We sought the strain along [0001] under uniaxial stress at which the volume per atom of CaMgCuS3 (P-6) reaches 21.472 Å³ to within 0.020 Å³, using MACE-MPA-0 calculations in MACE 0.3.16. Runs are available at 0, +1, +2 and +3 % and at no other settings.

An initial calculation at 0 % returned 21.129 Å³. The value obtained so far was too low. Since stretching a crystal usually gives it more volume, the next run used +2 %, which gave 21.360 Å³.

A linear estimate based on the last two runs places the target near +3.0 %. We therefore calculated at +3 %, the closest available setting, and obtained 21.485 Å³. The result is within the tolerance, and no further runs were needed. In total the search took three runs.